We wanted to find the biaxial strain in its plane at which the mean nearest-neighbour distance of Sb2Te3 (single layer) came to 3.002 Å, within 0.002 Å, and answered this with MACE-MPA-0+D3(BJ) calculations in MACE 0.3.16. Runs could be carried out only at -3, -1.5, 0, +1.5 and +3 %, so the search was restricted to these settings.

We began at 0 % and obtained 3.022 Å. At this stage the value was too high. It is known that stretching a crystal usually moves its atoms apart. The search therefore continued with −1.5 %, and the result was 3.012 Å. The linear estimate from the last two runs was about −3.0 %. The closest setting available was −3 %, and it gave 3.002 Å. With 3.002 Å at −3 %, the target of 3.002 Å was met after three runs.